The question here is at which biaxial strain in the (100) plane the strain normal to the plane of TlCu2Se2 (I4/mmm) reaches −1.5 %, within 0.2 %. We answer it with PBEsol calculations in GPAW 26.7.0. The list of possible settings is short: -2.4, -1.2, +1.2 and +2.4 %. Nothing outside that list can be run.

At +1.2 %, our first calculation comes out at −1.0 %.

Here the physics tells us where to go: a crystal that is stretched in a plane usually gets thinner across it. Our value is too high, so we step to +2.4 % and get −1.9 %.

So the search ends without a setting that works. The results for +1.2 % and +2.4 % sit on either side of −1.5 %, and each is outside the tolerance. Of the two, +2.4 % comes closest, with −1.9 %. Drawing a straight line between them, we would reach the target at roughly +1.9 %.